### The share of Ag replaced by Na that gives AgCl (rock salt) a chosen band gap

At which share of Ag replaced by Na does the band gap of AgCl (rock salt) reach 0.74 eV? A deviation of 0.07 eV is allowed. The runs use PBEsol in Quantum ESPRESSO 7.5. The settings at which a calculation may be performed are restricted to 0, 25, 50 and 100 %.

Start at 100 %. The result is 4.99 eV. An end setting was tried first, and the value was too high. The remaining settings all lie on one side of it. Next comes 25 %, which gives 0.90 eV. The last step went the right way but not far enough. So the next run is further on, at 0 %. It gives 0.72 eV. This is within the tolerance. The search ends here. The runs can be interpolated. They place the exact value of 0.74 eV near 2.8 %.